# A search among crystals that contain nickel for a given density

A search was undertaken among 17 crystals that contain nickel for a density of 12.9 g/cm³, within 0.2 g/cm³. Candidates are treated individually, with PBEsol in Quantum ESPRESSO 7.5.

The known values of mean atomic mass for the candidates are collected in the table below.

| candidate | structure | mean atomic mass (u) |
|---|---|---|
| TiZn3NiSiO8 | R3m | 33 |
| Al2NiRh | Heusler | 54 |
| NiRuSiGe | P2_1 | 65 |
| Sc3NiPt2 | P-3m1 | 97 |
| AlNi | WC type | 43 |
| Ni2AgSn | F-43m | 86 |
| NiCu3 | Cu3Au type | 62 |
| LaZnCo3Ni | P-6m2 | 73 |
| HfNiPb | half-Heusler | 148 |
| BeAlNi2 | Heusler | 38 |
| MnFeNi9Pt | Amm2 | 70 |
| VCo2NiSi2 | P2_1/m | 47 |
| MnNiAgGe | F-43m | 74 |
| NiRuGe2 | P2_1/m | 76 |
| La2TiNiO6 | P4/mmm | 48 |
| Cr2NiO4 | spinel | 32 |
| CoNi2Ru | P3m1 | 69 |

The choice among the candidates draws on earlier results for crystals that contain nickel, in which those with a higher mean atomic mass mostly also have a higher density.

The search started from MnNiAgGe, for which the calculated density is 8.8 g/cm³.

The last result is too low, so a crystal with a higher mean atomic mass was taken next: Sc3NiPt2, with a mean atomic mass of 97 u. It gave 9.7 g/cm³.

As the value is too low, the search moved to a higher mean atomic mass, taking HfNiPb (148 u). The outcome was 12.8 g/cm³.

The result matches the target of 12.9 g/cm³, so this is the crystal that was looked for.